At which pressure does the mean nearest-neighbour distance of CoIrRu2Si8 (R3m) reach 2.33 Å, to within 0.01 Å? We answer this with PBEsol calculations in VASP. We can run the calculations at 0, 3, 6 and 12 GPa, and at no other settings.

The first run, at 6 GPa, gives 2.35 Å.
Because pressure usually brings the atoms closer together, a value that is too high calls for 12 GPa next. This run gives 2.33 Å.
The result lies within the tolerance, and the search is done after two runs.